**Screening of crystals that contain platinum for a target density**

Target: a density of 18.405 g/cm³, within 0.400 g/cm³, among 10 crystals that contain platinum. Each candidate is calculated separately with r2SCAN in VASP. The following table gives the mean atomic mass, known beforehand, for every candidate.

| candidate | structure | mean atomic mass (u) |
|---|---|---|
| HfPtSi | Pnma | 133.89 |
| Ni2PtSi3Ge3 | Amm2 | 68.29 |
| AlCuAgPt | Pmmm | 98.37 |
| PtWMoSi3 | Amm2 | 93.19 |
| InAgPt6 | P4/mmm | 174.15 |
| ZnPt3 | Cu3Au type | 162.66 |
| YPtBi | half-Heusler | 164.32 |
| Co2Pt3Si10 | I4/mmm | 65.60 |
| Al6CoPt | P-6m2 | 51.99 |
| PdPtTe2 | P-3m1 | 139.18 |

Among crystals that contain platinum, a higher mean atomic mass mostly goes with a higher density, according to earlier results. The choice of the next candidate follows this trend.

The first candidate is YPtBi. Its density comes out as 10.859 g/cm³. Too low. Moving to a higher mean atomic mass, InAgPt6 (174.15 u) is calculated next and gives 18.121 g/cm³. With a deviation from 18.405 g/cm³ inside the tolerance, this crystal is the one sought.